Which share of Zn replaced by Hg gives MgZnO2 (P-4m2) a lattice parameter c of 4.50 Å, within 0.03 Å? Runs with PBEsol in Quantum ESPRESSO settle the question. Calculations are available only at the following settings: 0, 33.3, 66.7 and 100 %.

A first run is made at 100 %. It gives 4.99 Å. A value that is too high at an extreme setting leaves one direction open. The search moves to 33.3 %, which gives 4.56 Å.

The direction was right and the distance too short. At 0 %, the value is 4.48 Å. The result meets the target of 4.50 Å within the tolerance, so no further run is needed. The search took three runs.